The aim here is to find the biaxial strain in the (001) plane at which the volume per atom of HfTi3O8 (Cm) reaches 12.313 Å³, within 0.020 Å³. This is done with calculations using PET-MAD-S 1.6+D3(BJ) in UPET 0.3.1. No settings other than -3.6, -2.4, -1.2 and 0 % can be used in the calculations.

The first run, at 0 %, gives 12.487 Å³. The current result is too high. From physics it is known that stretching a crystal usually gives it more volume. Following this, the next run used −2.4 % and gave 12.142 Å³. From the last two runs, a straight line would reach the target near −1.2 %. Since the nearest available setting is −1.2 %, the next run uses it and gives 12.302 Å³. This is within the tolerance of the target, so the search ends here.